This search looks for the biaxial strain in the (001) plane that brings the density of HfVO4 (Pc) to 7.44 g/cm³, with a tolerance of 0.02 g/cm³, using PET-OMat-S calculations run in UPET. Only the settings -2, -1, 0, +1 and +2 % were available for the runs.

We begin at +2 %, which yields 7.28 g/cm³. Because stretching a crystal usually lowers its density, a result that is too low tells us which side of the range to try next. We therefore choose 0 % and obtain 7.44 g/cm³. The run at 0 % gives 7.44 g/cm³, which meets the target of 7.44 g/cm³. In total, two runs were needed.